Among 9 crystals that contain cadmium, I looked for one with an elastic constant C13 of 40.5 GPa to within 0.5 GPa, running r2SCAN in the unnamed plane-wave code on one candidate after the other. Earlier calculations already provide the mean nearest-neighbour distance of all candidates:

```json
[
  {"candidate": "MgCdHgSe3", "structure": "P3m1", "mean nearest-neighbour distance (Å)": 2.62},
  {"candidate": "CdHg2Te3", "structure": "P3m1", "mean nearest-neighbour distance (Å)": 2.84},
  {"candidate": "BaCd2As2", "structure": "P-3m1", "mean nearest-neighbour distance (Å)": 2.87},
  {"candidate": "Be3CdSeS3", "structure": "R3m", "mean nearest-neighbour distance (Å)": 2.18},
  {"candidate": "GaInCdSe4", "structure": "I-4", "mean nearest-neighbour distance (Å)": 2.48},
  {"candidate": "CdHgTeSe", "structure": "P3m1", "mean nearest-neighbour distance (Å)": 2.72},
  {"candidate": "MgCdTe2", "structure": "P-4m2", "mean nearest-neighbour distance (Å)": 2.81},
  {"candidate": "K2ZnCdSb2", "structure": "P-6m2", "mean nearest-neighbour distance (Å)": 3.05},
  {"candidate": "Cd5HgSe3S3", "structure": "P3m1", "mean nearest-neighbour distance (Å)": 2.59}
]
```

Earlier results for crystals that contain cadmium show that those with a larger mean nearest-neighbour distance mostly have a lower elastic constant C13. That guides the choice of the next candidate.

1. Starting with BaCd2As2, the calculated elastic constant C13 is 28.5 GPa.
2. Too low. The next candidate is Cd5HgSe3S3, whose mean nearest-neighbour distance is smaller at 2.59 Å, and it gives 39.6 GPa.
3. That is too low, so the next pick has a smaller mean nearest-neighbour distance: GaInCdSe4, with 2.48 Å. It gives 26.6 GPa.
4. Against the rule of thumb, GaInCdSe4 took the value further from the target. Clearly the mean nearest-neighbour distance does not decide everything, and the search continues. To bring the value up, the next candidate has a smaller mean nearest-neighbour distance: Be3CdSeS3 (2.18 Å). The result is 40.6 GPa.

That matches the target within the tolerance, so the search stops with this crystal.